We want to find the share of Zn replaced by Cd at which Zn4SeS3 (Amm2) has a mean nearest-neighbour distance of 2.59 Å, give or take 0.01 Å. The runs use MACE-MPA-0 in MACE 0.3.16. The choice is limited to 0, 25, 50, 75 and 100 %. Runs at other settings are not possible.

The search begins at 25 %, with a result of 2.42 Å. Since the result is too low and the direction is not yet known, a second run follows at 0 %, giving 2.37 Å. The last step went the wrong way, so we try 50 %, on the other side. It gives 2.44 Å. The result moved toward the target without reaching it. Going further, to 75 %, gives 2.48 Å. We moved in the right direction, but not far enough. The next run is at 100 %, further on, and gives 2.59 Å. This is within the tolerance, so the search ends here.